**Finding the share of N replaced by C that gives YIn3N4 (Pm-3m) a chosen density of states near the Fermi level**

In this part I wanted to find out at which share of N replaced by C the density of states near the Fermi level of YIn3N4 (Pm-3m) reaches 0.417 states/eV per atom, within 0.007 states/eV per atom. To answer this I ran calculations with PBEsol in SIESTA 5.4.2. Only 0, 6.25, 12.5 and 25 % could be used as settings in my runs.

The first calculation was at 12.5 %, and the result was 0.358 states/eV per atom. The value was below the target, but with only one run I did not know in which direction to change the setting. I therefore tried 6.25 % next and got 0.354 states/eV per atom.

Since the value moved away from the target, I turned around and tried 25 %, which gave 0.420 states/eV per atom. Because this result is within the tolerance of the target, I did not need any further runs. From an interpolation between the runs, 0.417 states/eV per atom itself would be reached at about 24.40 %.